Searching crystals of three elements for a given effective hole mass

Task: among 11 crystals of three elements, find one with an effective hole mass of 0.370 mₑ, within 0.030 mₑ. The effective hole mass is calculated one candidate at a time with r2SCAN in the unnamed plane-wave code. Known from earlier calculations, the band gap values of the candidates are as follows.

```
candidate	structure	band gap (eV)
SiGeO4	Pmn2_1	3.89
HfSi7C8	R3m	1.34
PtSnSe4	Imma	0.52
Sc2Si2O7	C2/m	4.95
LuAlO3	cubic perovskite	3.63
AuBS2	I-42d	1.78
ZrSi5C6	P3m1	1.15
Sc4AlN5	I4/mmm	0.43
LuAlO3	P6_3/mmc	4.20
BiPO4	Cmcm	4.37
Si3GeO8	Immm	4.85
```

Among crystals of three elements, those with a larger band gap mostly have a larger effective hole mass, according to earlier results. The choice follows that.

First up: LuAlO3 (P6_3/mmc). Result: 1.209 mₑ.

Too high. A crystal with a smaller band gap comes next: AuBS2, at 1.78 eV. It gives 0.660 mₑ.

The last two points suggest, on a straight line, a band gap of about 0.50 eV. With 0.52 eV, PtSnSe4 is the closest remaining choice, giving 0.543 mₑ.

To bring the value down, the next candidate has a smaller band gap: Sc4AlN5 (0.43 eV). It returns 0.353 mₑ.

With this result, the crystal sought is identified.